## Finding the share of S replaced by Se that gives Li3PS4 (I-42m) the volume per atom we want

The question was at which share of S replaced by Se the volume per atom of Li3PS4 (I-42m) reaches 22.0 Å³, within 0.2 Å³. I answered it with PBE+D3(BJ) calculations in CP2K. Keep in mind that the calculations can only be done at 0, 25, 50, 75 and 100 %.

At 0 %, the first result was 18.6 Å³.

Because the starting run was at the edge of the settings and fell short, the candidates narrowed to one side. Running 25 % gave 19.3 Å³.

The step was in the right direction but too short, so the next run was at 75 %, giving 21.0 Å³.

Still short of the target after a step the right way, I tried 100 %, which gave 21.9 Å³.

Since that falls inside the tolerance, no further runs were needed. In total it took four runs.